The volume per atom of TaVCN (P31m) should come to 10.170 Å³, within 0.009 Å³. Runs with PET-OMat-S in UPET 0.3.1 search for the strain along [11-20] under uniaxial stress that gives it. We can run at -1.5, -0.75, 0, +0.75 and +1.5 % only.

At 0 %, the first run gives 10.119 Å³. Stretching a crystal usually gives it more volume. With the current value too low, the next setting is +0.75 %, which yields 10.164 Å³. The target, 10.170 Å³, is reached within tolerance, so the search ends here after two runs.